### Screening of crystals that contain cobalt for a target mean nearest-neighbour distance

Which of 15 crystals that contain cobalt has a mean nearest-neighbour distance of 2.2778 Å, within 0.0200 Å? Candidates were calculated one at a time using r2SCAN in VASP.

The mean atomic mass was known for each candidate in advance:

| candidate | structure | mean atomic mass (u) |
|---|---|---|
| NaLuCo4O8 | F-43m | 40 |
| Al2Co | I4_1/amd | 38 |
| CoNi2B3 | C2/m | 35 |
| Co3PdPt2O6 | C2/m | 64 |
| Co4Se3S5 | R3 | 53 |
| Co2NiPt5Si8 | Cm | 86 |
| HfCo6Si2Ge4 | P-6m2 | 68 |
| Co2RuSi6 | P-3m1 | 43 |
| Co3Ir5Mo8 | Fmm2 | 119 |
| CoNiO2 | R-3m | 37 |
| Co3PtSi4 | R3 | 61 |
| MnAlCo2 | P4/mmm | 50 |
| Co2NiIrSi8 | C2/m | 49 |
| Ta2Co9Mo | R3m | 82 |
| CoNi2Si6 | P-3m1 | 38 |

For crystals that contain cobalt, earlier results indicated that the mean nearest-neighbour distance was mostly larger where the mean atomic mass was higher. The search made use of this. The first candidate was CoNiO2, with a mean nearest-neighbour distance of 1.8320 Å. Too low. The next candidate, Ta2Co9Mo, had a higher mean atomic mass (82 u) and gave 2.4575 Å. A straight-line estimate through the two latest results pointed to a mean atomic mass near 69 u. Among the candidates left, HfCo6Si2Ge4 (68 u) was closest. Its result was 2.3903 Å. A straight line through the last two results put the target at a mean atomic mass of about 45 u. Of the remaining candidates, Co2RuSi6 came nearest (43 u) and gave 2.2865 Å. This crystal matched the requirement, and the search ended after four runs.